This search looks for the pressure that gives NiAu3 (Cu3Au type) a change in volume per atom of −1.08 %, within 0.20 %. All runs use EAM in LAMMPS 22 Jul 2025. The choice is limited to 2, 4, 6 and 8 GPa. Runs at other settings are not possible.

Starting point: 6 GPa. Result: −3.39 %. The value lies below the target. A second run at 8 GPa should show the direction. It gives −4.42 %.

The last two points on a straight line give about 1.5 GPa for the target. The run goes to 2 GPa, the nearest option, and gives −1.19 %. The target was −1.08 %. This result is within the tolerance. No further runs are needed.

The runs described so far are collected in the table below, first to last.

```json
[
  {"pressure (GPa)": 6, "change in volume (%)": -3.39},
  {"pressure (GPa)": 8, "change in volume (%)": -4.42},
  {"pressure (GPa)": 2, "change in volume (%)": -1.19}
]
```